A target uniaxial stress of 2.33 GPa, with a tolerance of 0.40 GPa, is set for Y2TaNbO8 (C2). The required strain along [100] under uniaxial stress is located by calculations with PBEsol in VASP. The available settings are limited to -2.4, -1.2, +1.2 and +2.4 %.

A value of -2.43 GPa results from the initial run at -1.2 %. Because more stretching needs more tensile stress, and the value so far is too low, the search was moved to +2.4 %. A value of 3.65 GPa was found. The last two runs, joined by a straight line, point to about +1.6 %. The nearest setting that can be used is +1.2 %, where 2.10 GPa is found. With this, 2.33 GPa is reached within the tolerance, and no further setting is tried.